Among 12 films that contain potassium, the aim was to find one with an electron affinity of 0.92 eV, within 0.10 eV. Each candidate was calculated separately with PBEsol in VASP 6.6.1. All crystals had first been relaxed with PBE, and these structures were then used for the calculations.

From earlier calculations, the band gap of every candidate was already known. These values are listed below.

```
candidate,crystal structure,film,band gap (eV)
K2Si2Pb2O7(10-10),P-3,9.9 Å,3.161
K2PtCl6(111),Fm-3m,17.3 Å,1.833
KBr(001),rock salt,16.8 Å,4.092
KYS2(11-20),R-3m,10.1 Å,1.985
KAlMo2O8(10-10),P-3m1,9.7 Å,0.594
K3P(0001),P6_3/mmc,20.3 Å,0.227
Rb2KScH6(110),Fm-3m,13.0 Å,2.572
KClO3(100),Pnma,6.9 Å,5.653
KLaTi2O6(100),I-42m,11.1 Å,2.323
KScTeS(11-20),R3m,6.1 Å,1.085
KBrO3(11-20),R3m,18.1 Å,4.056
KTiS2(11-20),R-3m,3.7 Å,0.237
```

For films that contain potassium, earlier results had shown that a larger band gap mostly went with a smaller electron affinity. The next candidate was chosen with this in mind. The first calculation was for K2PtCl6(111), and the result was 4.85 eV. To bring the value down, a candidate with a larger band gap was needed. The choice was KBr(001), at 4.092 eV, and its result was 1.64 eV. The value was too high. The next candidate therefore had a larger band gap: KClO3(100), with 5.653 eV, which gave 0.93 eV. This identified the crystal that had been sought, so no more candidates were checked.